We have 9 crystals of space group P-3m1 that contain rhodium and want one whose transverse speed of sound is 4.1 km/s, give or take 0.1 km/s. The transverse speed of sound is calculated with PBEsol in Quantum ESPRESSO 7.5, one candidate at a time. Here is the volume per atom of every candidate, as found in earlier calculations.

```
candidate	volume per atom (Å³)
Sc3Au2Rh	18.02
Al3CoRh2	12.57
Al3Co2Rh	11.92
Al3RhRu2	13.13
Al3Rh2Ru	13.09
Sc3AuRh2	17.11
Be2AlRh3	11.42
RhRu	13.44
Sc3Rh2Ru	16.02
```

Earlier results for crystals of space group P-3m1 that contain rhodium show that those with a larger volume per atom mostly have a lower transverse speed of sound. We use this to guide the choice.

Our first calculation, for Al3Rh2Ru, gives 3.9 km/s.

The value is too low, so we went for Al3CoRh2, which has a smaller volume per atom of 12.57 Å³. It gives 3.8 km/s.

Contrary to the rule of thumb, Al3CoRh2 took us further from the target. Clearly the volume per atom doesn't decide everything, and the search goes on. Since we fell short, the next candidate is Al3Co2Rh, whose volume per atom is smaller at 11.92 Å³. It comes out at 4.1 km/s.

With that, we have found the crystal we wanted, and no further candidates need checking.